## Looking through crystals of three elements for a given formation energy

Which of these 14 crystals of three elements has a formation energy of −3.10 eV/atom, within 0.10 eV/atom? I answered this with rSCAN calculations in VASP, one candidate after another. The candidates and their mean atomic masses, which are already known:

| candidate | structure | mean atomic mass (u) |
|---|---|---|
| CaSiO3 | R-3c | 23.23 |
| CdSiO3 | R-3c | 37.70 |
| MgTa2O6 | C2/m | 53.58 |
| MgScZn2 | Heusler | 50.01 |
| CsSnBr3 | cubic perovskite | 98.27 |
| YIn2N3 | P-3m1 | 60.09 |
| Ba4PbO5 | I4/m | 83.65 |
| CdPbTe2 | P3m1 | 143.70 |
| Al10WMo | P321 | 45.80 |
| MgSiO3 | R3c | 20.08 |
| SiSn2Pb5 | P3m1 | 162.69 |
| TaWSb2 | P-6m2 | 152.08 |
| Al3As2P | P3m1 | 43.63 |
| LiAlF4 | P-43m | 18.32 |

In earlier results for crystals of three elements, the mean atomic mass and the formation energy mostly rise together, with a higher mean atomic mass usually meaning a higher formation energy. This guides my choice. The first candidate is TaWSb2, and its formation energy comes out as 0.39 eV/atom. That is too high, so I take a crystal with a lower mean atomic mass: CaSiO3, with 23.23 u. It gives −3.13 eV/atom. The result is close enough to −3.10 eV/atom, which makes this the crystal I was after.